For LiC (Immm), the biaxial strain in the (001) plane is varied until the volume per atom comes to 12.003 Å³ within 0.040 Å³. Runs use VASP 6.6.1 with PBEsol. Only the settings 0, +1.5, +3 and +4.5 % are available for runs.

The search starts at +4.5 % with a result of 12.281 Å³. With the value too high, the search moves toward +1.5 % because stretching a crystal usually gives it more volume. That run gives 11.681 Å³.

Drawing a straight line through the last two runs puts the target at about +3.1 %. The run at +3 %, nearest to it, gives 11.976 Å³. This meets the target 12.003 Å³ within the tolerance. The search ends here, after three runs.